Among 10 crystals that contain aluminium, we look for one with a band gap of 3.22 eV within 0.20 eV. The band gap is calculated for one candidate at a time with PBE0 in VASP. All crystal structures had previously been relaxed using PBEsol. For all candidates, the mean atomic mass is known in advance, as listed below.

| candidate | structure | mean atomic mass (u) |
|---|---|---|
| Al7SbAs2P4 | Cm | 41.7 |
| Li2AlGaTe4 | Pc | 77.6 |
| Al2In2Bi3P | Pmm2 | 117.7 |
| SrAl2PbO6 | R32 | 44.5 |
| AlInSbAs | Pmm2 | 84.6 |
| SrHfAl2O6 | R32 | 41.6 |
| Y2Sc6AlGaN10 | P1 | 34.2 |
| Al3AsP2 | Cc | 36.3 |
| ScAl3Ga2N6 | Cm | 29.1 |
| YbYAl2O6 | P-3m1 | 41.2 |

Earlier results for crystals that contain aluminium show that those with a higher mean atomic mass mostly have a smaller band gap. This guides the choice among the candidates.

The search starts with AlInSbAs, which gives 1.58 eV.

This result is too low, so the next candidate should have a lower mean atomic mass. It is Li2AlGaTe4, with a mean atomic mass of 77.6 u, and gives 3.27 eV.

This crystal is the one that was sought. Its value matches the target of 3.22 eV within the tolerance.